The task is to find the biaxial strain in the (111) plane at which SiC (zinc blende) has a density of 3.358 g/cm³, within 0.020 g/cm³. I use PBE in Quantum ESPRESSO for the calculations. Runs are available at -3, -1.5, 0, +1.5 and +3 % and at no other setting.

I start at 0 % and get 3.174 g/cm³.

With the value too low, I look at what we know: stretching a crystal usually lowers its density. This points me to -3 %, and that run gives 3.352 g/cm³.

This is within the tolerance of the target, so I stop here after two runs.